The following runs, performed with PBE+D3(BJ) in GPAW, seek the strain along [1-100] under uniaxial stress that brings the minimum direct gap of Ga4TeSe3 (P3m1) to 0.52 eV, with a tolerance of 0.01 eV. Calculations are available only at the following settings: -1.5, -0.75, 0, +0.75 and +1.5 %.

A first calculation at 0 % returns 0.46 eV.
The result lies below the target. To establish the direction of the trend, a second run is performed at -0.75 %, with the result 0.52 eV.
The run at -0.75 %, giving 0.52 eV, satisfies the target of 0.52 eV. In all, two runs were made.